An electron affinity of 2.937 eV, within 0.070 eV, is sought among 12 films with (11-20) faces, calculating the candidates one by one with PBEsol in VASP.

The following table gives, for each candidate, the band gap obtained in earlier calculations.

| candidate | crystal structure | film | band gap (eV) |
|---|---|---|---|
| Al4C3(11-20) | R-3m | 5.0 Å | 0.25 |
| BeGeAs2(11-20) | R3m | 7.6 Å | 0.20 |
| ScAlInN3(11-20) | P3m1 | 6.2 Å | 0.32 |
| Si3GeSn2(11-20) | P3m1 | 6.2 Å, H-capped | 1.40 |
| Al2AsP(11-20) | P3m1 | 15.7 Å | 1.50 |
| Cd2AsBr(11-20) | P3m1 | 4.4 Å | 1.91 |
| Cd2AsCl(11-20) | P3m1 | 8.9 Å | 0.70 |
| Mg3HgTe3S(11-20) | P3m1 | 8.9 Å | 1.70 |
| Si2Ge3Sn(11-20) | P3m1 | 4.0 Å, H-capped | 1.96 |
| AlAgO2(11-20) | P6_3/mmc | 4.3 Å | 1.54 |
| GaIn3N4(11-20) | R3m | 6.9 Å | 0.71 |
| NaYS2(11-20) | R-3m | 9.8 Å | 1.81 |

The choice is guided by earlier results for films with (11-20) faces, in which the electron affinity is mostly smaller where the band gap is larger.

First, ScAlInN3(11-20) is calculated, giving 4.167 eV.

Since the result is too high, Mg3HgTe3S(11-20) is taken next, with its larger band gap of 1.70 eV. It gives 3.792 eV.

Since the result lies above the target, the next candidate should have a larger band gap. The choice is Si2Ge3Sn(11-20) (1.96 eV), giving 2.998 eV.

This crystal is therefore the one sought, found after three runs.